Screening crystals of space group P-3m1 that contain bromine for a chosen minimum direct gap

The search covers 13 crystals of space group P-3m1 that contain bromine, looking for a minimum direct gap of 2.445 eV within 0.100 eV, and each candidate is calculated individually with PBEsol in VASP 6.6.1.

Earlier calculations already give the mean nearest-neighbour distance for every candidate, as listed here:

```json
[
  {"candidate": "Cs3BrCl2", "mean nearest-neighbour distance (Å)": 3.540},
  {"candidate": "K2AgBr3", "mean nearest-neighbour distance (Å)": 3.063},
  {"candidate": "Li6Br3N", "mean nearest-neighbour distance (Å)": 2.331},
  {"candidate": "KTlBr2", "mean nearest-neighbour distance (Å)": 3.280},
  {"candidate": "CsKBr2", "mean nearest-neighbour distance (Å)": 3.386},
  {"candidate": "KAgBr2", "mean nearest-neighbour distance (Å)": 2.961},
  {"candidate": "Cs2NaBr3", "mean nearest-neighbour distance (Å)": 3.331},
  {"candidate": "K3BrCl2", "mean nearest-neighbour distance (Å)": 3.158},
  {"candidate": "Na2CuBr3", "mean nearest-neighbour distance (Å)": 2.803},
  {"candidate": "Cs2MgCdBr6", "mean nearest-neighbour distance (Å)": 2.908},
  {"candidate": "Na3BrCl2", "mean nearest-neighbour distance (Å)": 2.837},
  {"candidate": "Cs3Bi2Br9", "mean nearest-neighbour distance (Å)": 3.034},
  {"candidate": "Li2CuBr3", "mean nearest-neighbour distance (Å)": 2.667}
]
```

The choice of candidates is guided by earlier results for crystals of space group P-3m1 that contain bromine, in which a larger mean nearest-neighbour distance has mostly gone together with a larger minimum direct gap.

1. The first candidate is K3BrCl2, and its minimum direct gap comes out at 4.529 eV.
2. As the result lies above the target, the search continues with Li2CuBr3, where the mean nearest-neighbour distance is smaller at 2.667 Å, and obtains 2.045 eV.
3. A linear estimate from the last two results points to a mean nearest-neighbour distance of roughly 2.746 Å. The nearest remaining crystal is Na2CuBr3 (2.803 Å), and its result is 1.381 eV.
4. The result for Na2CuBr3 moved away from the target, against the rule of thumb, so the mean nearest-neighbour distance is evidently not all that matters. The search continues regardless. As the result lies below the target, the search continues with K2AgBr3, where the mean nearest-neighbour distance is larger at 3.063 Å, and obtains 2.391 eV.

Since this meets the target value 2.445 eV, the search is finished.